Searching crystals that contain strontium for a target elastic constant C13

This part of the data set looks for a crystal among 10 crystals that contain strontium whose elastic constant C13 is 15.95 GPa, to within 2.00 GPa. Candidates are calculated one after the other with PET-OMAD-S in UPET.

Earlier calculations supply the volume per atom of the candidates, and the table below gathers these values.

```
candidate            volume per atom (Å³)
SrGaSb (R3)                          29.9
K2Ba3SrCa2 (R3m)                     55.6
BaSrHgBi2 (P3m1)                     36.1
SrAl2Bi2 (P6_3/mmc)                  31.5
SrAgO2 (P4/mmm)                      14.5
SrMoO4 (I4_1/a)                      14.4
SrHBr (P4/nmm)                       20.8
SrZn2N2 (P-3m1)                      13.2
SrRu2P2 (I4/mmm)                     17.7
SrCuPdGe2 (I-4m2)                    18.7
```

In earlier results for crystals that contain strontium, a lower elastic constant C13 mostly appears together with a larger volume per atom, and the search used this relation to decide which candidates to calculate.

A first calculation, for SrMoO4, returns 44.05 GPa. The result is too high. A crystal with a larger volume per atom is chosen next, namely SrGaSb, with 29.9 Å³, and the calculation gives 26.97 GPa. A linear estimate from the last two results suggests a volume per atom of about 39.9 Å³. Among the crystals not yet calculated, BaSrHgBi2 is the closest, at 36.1 Å³, and its result is 15.61 GPa. This crystal is the one that was looked for, and the search stopped here.